We're looking among 10 crystals of space group F-43m that contain sulfur for one with a longitudinal speed of sound of 4.422 km/s, to within 0.080 km/s. We work through them one by one, using PET-OMat-S in UPET 0.3.1.

What we do know up front is the mean atomic mass of every candidate:

| candidate | mean atomic mass (u) |
|---|---|
| Cu6BiPS8 | 54.9 |
| Ni4GeS8 | 43.4 |
| WSBr | 98.6 |
| Ta4FeS8 | 79.7 |
| Nb4FeS8 | 52.6 |
| Cr4GeS8 | 41.3 |
| FeMo4S8 | 53.5 |
| CaMgCo4S8 | 39.8 |
| ZnCo4CuS8 | 44.4 |
| MoTeS | 85.2 |

So to pick the next candidate, we lean on what earlier results show for crystals of space group F-43m that contain sulfur: those with a higher mean atomic mass mostly have a lower longitudinal speed of sound.

Starting with WSBr, the result is 3.353 km/s. Since the result is below the target, we pick Ta4FeS8 with its lower mean atomic mass of 79.7 u. That gives 4.071 km/s. This is too low. A crystal with a lower mean atomic mass is next. This is Cu6BiPS8, with a mean atomic mass of 54.9 u. It gives 4.377 km/s. That matches the target of 4.422 km/s within the tolerance, so this crystal is the one we wanted.